The question is which of these 13 crystals that contain selenium has a refractive index of 2.29, within 0.02. The refractive index is calculated with r2SCAN in the unnamed code, one candidate at a time. Here is the band gap of each candidate, taken from earlier calculations:

| candidate | structure | band gap (eV) |
|---|---|---|
| MgGa2TeSe3 | P1 | 2.194 |
| Zn2BeSe2S | P3m1 | 2.534 |
| LiGa2AgSe4 | I-4 | 1.781 |
| Mg2AlAgSe4 | I-42m | 2.379 |
| Ga2TeSeS | Cc | 2.255 |
| K3NaSe2O8 | P-3m1 | 4.704 |
| LiAl3As2Se2 | P-4m2 | 2.263 |
| Mg6Se5S | P-62m | 3.242 |
| Zn2SeS | R3m | 2.059 |
| GaAg2BSe4 | I-4 | 1.335 |
| MgCu2SiSe3S | Cm | 1.462 |
| Th2SeN2 | I4/mmm | 2.280 |
| Mg3SeS2 | Cmcm | 3.735 |

In earlier results for crystals that contain selenium, the band gap and the refractive index mostly move in opposite directions. A larger band gap therefore points to a lower refractive index, and that guides the choice.

The search begins with LiGa2AgSe4, which gives 2.52. Too high. The next candidate is Zn2BeSe2S, whose band gap is larger at 2.534 eV, and it gives 2.42. Drawing a straight line through the last two results gives a band gap of roughly 3.513 eV. The closest remaining match is Mg3SeS2 at 3.735 eV, with a result of 2.28. That is within the tolerance, so this crystal is the one being looked for.